The strain along [001] under uniaxial stress at which the volume per atom of AsCl3 (P2_12_12_1) comes to 27.52 Å³, within 0.02 Å³, is sought. Calculations were performed with rev-vdW-DF2 in Quantum ESPRESSO 7.5. No settings other than -3, -2, -1 and 0 % were considered in the calculations.

The first run, at 0 %, gives 27.81 Å³.

The next run used -2 %, which gave 27.53 Å³. This setting was chosen on the side indicated by physics, since stretching a crystal usually gives it more volume and the preceding value was too high.

The deviation from the target is within the tolerance. The search was therefore closed.